Candidates from 12 crystals of space group P-6m2 are calculated one by one with PBEsol in the unnamed plane-wave code until one has a Young's modulus of 356.1 GPa within 10.0 GPa.

Values of mean nearest-neighbour distance for all candidates, taken from earlier calculations, are as follows.

| candidate | mean nearest-neighbour distance (Å) |
|---|---|
| Ta2P3 | 2.36 |
| Nb6AlSiC4 | 2.28 |
| TaMo2CN2 | 2.18 |
| Ta2W3C5 | 2.20 |
| HfNb5N6 | 2.20 |
| TiV2CN2 | 2.08 |
| TiNb2CN2 | 2.19 |
| LaPtSb | 2.86 |
| TiTa2CN2 | 2.19 |
| Ti4InSnC2 | 2.33 |
| Nb2MoCN2 | 2.18 |
| Ta4NbC5 | 2.25 |

The choice uses the trend found earlier for crystals of space group P-6m2: a larger mean nearest-neighbour distance mostly comes with a lower Young's modulus. The search begins with Nb2MoCN2, with a Young's modulus of 501.8 GPa. Being too high, the result calls for a larger mean nearest-neighbour distance. Ta2P3, with 2.36 Å, gives 219.5 GPa. Linearly, the last two results point to a mean nearest-neighbour distance of about 2.27 Å. Among the remaining candidates, Nb6AlSiC4 (2.28 Å) is closest. It gives 342.7 GPa. A linear estimate from the last two results places the target at a mean nearest-neighbour distance of about 2.27 Å. The closest remaining candidate is Ta4NbC5, at 2.25 Å, which gives 359.6 GPa. This crystal matches the target of 356.1 GPa within tolerance and is the one sought, found after four runs.